This section shows how to search a set of 10 crystals that contain selenium for a mean nearest-neighbour distance of 2.638 Å, within 0.020 Å. The mean nearest-neighbour distance of each candidate is calculated in turn with r2SCAN+D3(BJ) in the unnamed code.

The following table lists the known mean atomic mass of each crystal.

| candidate | mean atomic mass (u) |
|---|---|
| Al4Ga2Tl6Se9S3 (Cm) | 95.02 |
| MgZnCd2Se4 (I-4) | 78.80 |
| ZnSiSe3 (R-3) | 66.08 |
| Sn3Se5S (Cm) | 87.01 |
| HfTiSe4 (C2/m) | 90.37 |
| GeSn3Se2S6 (P1) | 64.92 |
| Bi2Te2Se (R-3m) | 150.43 |
| TaMoSe2S2 (P-6m2) | 83.16 |
| SbSe2 (C2/m) | 93.23 |
| BiSbSe2S (P2/m) | 104.15 |

To choose among the candidates, we can draw on earlier results for crystals that contain selenium. In these, crystals with a higher mean atomic mass mostly have a larger mean nearest-neighbour distance.

Our starting candidate is ZnSiSe3, whose mean nearest-neighbour distance is found to be 2.386 Å.

The result falls short of the target. Following the rule of thumb, we move to a higher mean atomic mass and calculate Al4Ga2Tl6Se9S3, whose mean atomic mass is 95.02 u. The result is 2.534 Å.

Because this is too low, the next run is for BiSbSe2S, a crystal with a higher mean atomic mass (104.15 u). It yields 2.809 Å.

After three runs, the search can be brought to a close. The results so far, read together with the guiding rule, place the mean atomic mass of the wanted crystal between 95.02 u and 104.15 u. None of the candidates not yet tried lies in this interval. The nearest value obtained was that of Al4Ga2Tl6Se9S3, at 2.534 Å.